# Screening crystals of space group Amm2 for a chosen value of effective electron mass

I want to find which of 12 crystals of space group Amm2 has an effective electron mass of 0.195 mₑ, within 0.020 mₑ. I calculate the effective electron mass one candidate at a time with r2SCAN+rVV10 in VASP 6.6.1.

The band gap of each candidate is known from earlier calculations:

```
candidate,band gap (eV)
GaBN2,3.18
SnPbTe2,0.36
Ge2SeS,0.54
GaB2N3,3.76
CsNaTa2O6,2.82
AlB2PN2,1.13
Y3BiSe2O4,2.18
NaTa2AgO6,2.62
KNaTa2O6,2.68
GaB5P3N3,0.79
AlBAsN,1.61
Al2B4P3N3,0.94
```

The choice is guided by earlier results for crystals of space group Amm2, where a larger band gap has mostly come with a larger effective electron mass. My first calculation is for Al2B4P3N3. The result is 0.644 mₑ. Too high, so I move to a smaller band gap and pick SnPbTe2 (0.36 eV). The result is 0.188 mₑ. This is the crystal I was looking for.